For AlFe2BiO6 (R3), the mean nearest-neighbour distance is to be brought to 1.9873 Å, within 0.0020 Å, by choosing the biaxial strain in the (0001) plane. Calculations with MACE-MPA-0 in MACE at different settings settle the question. Calculations are available only at -4.5, -3, -1.5 and 0 %, so the answer has to be chosen from among these settings.

The search opens with a run at 0 %, which gives 2.0010 Å. As the value we have is too high, we use the fact that stretching a crystal usually moves its atoms apart to decide where to go next. This points to -3 %, for which the calculation gives 1.9751 Å. The linear estimate from the last two runs is about -1.6 %, so the next run is at the nearest available setting, -1.5 %. It gives 1.9861 Å. The result agrees with 1.9873 Å to within the tolerance, and no further runs are needed.